Screening crystals that contain titanium by density of states near the Fermi level

Among 14 crystals that contain titanium, one with a density of states near the Fermi level of 0.93 states/eV per atom, within 0.04 states/eV per atom, is wanted. The calculations are done with PBE in FLEUR MaX-R8.1, candidate by candidate. The structures used here come from an earlier relaxation with PBEsol, not with the method of the present calculations. Here are the candidates with their mean atomic mass, which is known in advance.

```
candidate	mean atomic mass (u)
TiHgPd2 (Heusler)	115.32
Ti2Al5W (Pmm2)	51.81
TiPd2 (I4/mmm)	86.90
Ti2AuPd (Pmm2)	99.78
ZrTiN (Pmn2_1)	51.03
Ti2Al3Co (P4mm)	39.27
ZrTiSi4 (Amm2)	41.91
TiCo2IrSi4 (Pm)	58.79
TiTaW2 (P4/mmm)	149.12
Ti2MoN3 (P-3m1)	38.95
TiTaCo6 (P-6m2)	72.80
TiAl3 (Cu3Au type)	32.20
LiTiAg2 (Heusler)	67.64
TiSiGeC (P3m1)	40.15
```

The choice of candidate is guided by earlier results for crystals that contain titanium, in which a higher mean atomic mass mostly came with a higher density of states near the Fermi level.

The search starts with Ti2AuPd, which gives 1.12 states/eV per atom.

Since the result is above the target, we look for a lower mean atomic mass. LiTiAg2, at 67.64 u, gives 1.00 states/eV per atom.

The linear estimate from the last two results is a mean atomic mass of about 48.89 u. The closest remaining candidate is ZrTiN, with 51.03 u, and it yields 0.50 states/eV per atom.

From a linear estimate, a mean atomic mass of about 65.31 u should hit the target. Of the remaining crystals, TiCo2IrSi4 is closest at 58.79 u, and its result is 0.71 states/eV per atom.

The search ends without finding the crystal. As the rule guiding the search and the results so far suggest, its mean atomic mass should be between 58.79 u and 67.64 u. No candidate that has not yet been tried lies in this interval. Of the crystals computed, LiTiAg2 gave the closest value, 1.00 states/eV per atom.